Goal: a formation energy of -1.0840 eV/atom, within 0.1000 eV/atom. Candidates: 13 crystals of space group R3. Method: PBE in the unnamed code, one candidate per run.

From earlier calculations, the volume per atom of each candidate is known:

| candidate | volume per atom (Å³) |
|---|---|
| TiTaMn2O6 | 11.460 |
| GdGa3O6 | 11.173 |
| Ga7Sn | 20.504 |
| YGa3O6 | 11.077 |
| TiNbMn2O6 | 11.335 |
| Y2Sc3GaN6 | 14.552 |
| FeRuBi2O6 | 12.830 |
| ZnCdGe2O6 | 11.769 |
| Mg2SiGeO6 | 9.567 |
| Ge3Sn3N8 | 13.511 |
| NiSbO3 | 11.981 |
| Mg5ZnO6 | 12.208 |
| Cd2SiSnO6 | 12.079 |

Earlier results for crystals of space group R3 give a useful rule. A larger volume per atom mostly comes with a higher formation energy. So the volume per atom guides the choice.

1. We start with Mg2SiGeO6. The result is -2.3858 eV/atom.
2. Since the result is too low, we choose a crystal with a larger volume per atom. This is FeRuBi2O6, at 12.830 Å³. Its result is -1.0341 eV/atom.

So this is the crystal we were looking for.